## Determination of the biaxial strain in the (0001) plane at which RbKAl2Ge2O8 (P3) attains a given band gap

The question to be answered is at which biaxial strain in the (0001) plane the band gap of RbKAl2Ge2O8 (P3) reaches 4.240 eV, within 0.010 eV. It is answered by calculations with r2SCAN in VASP 6.6.1. The settings at which a calculation may be performed are restricted to 0, +1, +2 and +3 %.

A first run is made at 0 %, and a value of 4.467 eV is obtained. The first run is made at an extreme setting and yields a value that is too high. The remaining settings all lie on one side of it, so +2 % is chosen next. The result is 4.323 eV. If the last two points are joined by a straight line, the target is met at roughly +3.2 %. At +3 %, the nearest setting that can be used, the result is 4.241 eV. The target of 4.240 eV is thus met at +3 %, where 4.241 eV is obtained. In all, three runs were needed.

For reference, every run is summarized below in the order of execution.

\begin{tabular}{lr}
\hline
strain (\%) & band gap (eV) \\
\hline
0 & 4.467 \\
2 & 4.323 \\
3 & 4.241 \\
\hline
\end{tabular}